**Searching crystals that contain tin for a given density**

We are looking among 10 crystals that contain tin for one with a density of 8.081 g/cm³, give or take 0.200 g/cm³. Each candidate is calculated separately with PET-OMat-S in UPET 0.3.1.

Listed below is the known mean atomic mass for each of the candidates.

```
candidate	mean atomic mass (u)
AgAu4Sn (P-6m2)	169
HfSn2N4 (P2_1/m)	67
In3Cu3AgSn (Pmm2)	95
Hf3SnC2 (P-3m1)	113
GaSn2Pb2 (P2/c)	144
Cd2Sn2PbS5 (I4/mmm)	83
CoNiSn2 (Pnnm)	89
VCoSn (half-Heusler)	76
CdSnSb2 (R3m)	119
Ti3SnO8 (C222)	33
```

The choice follows a trend seen for crystals that contain tin. Earlier results show that a higher mean atomic mass mostly comes with a higher density.

We start with Hf3SnC2: 10.234 g/cm³. Too high, which points to a lower mean atomic mass. Cd2Sn2PbS5, at 83 u, gives 5.766 g/cm³. A linear estimate through the last two points suggests a mean atomic mass near 99 u. In3Cu3AgSn, with 95 u, is the nearest candidate left, and it gives 8.187 g/cm³. This is the crystal we were after, found after three runs.